The task is to find the strain along [0001] under uniaxial stress at which GaCuO2 (R-3m) has a volume per atom of 10.901 Å³. A deviation of 0.007 Å³ is allowed. Each run uses r2SCAN in the unnamed plane-wave code. Only a fixed set of settings is available. These are -0.8, 0, +0.8 and +1.6 %.

We start at 0 %. The result is 10.887 Å³. Our value is too low. It is known that stretching a crystal usually gives it more volume. This points to +1.6 % as the next setting. With +1.6 %, the value is 10.962 Å³.

One result at 0 % and one at +1.6 % enclose the target. The next setting, +0.8 %, lies between them. It gives 10.923 Å³. The target, 10.901 Å³, falls between the results for 0 % and +0.8 %. No setting lies between these two. Neither result is close enough. The best available is 0 %, which gives 10.887 Å³. Linear interpolation puts the target at about +0.31 %.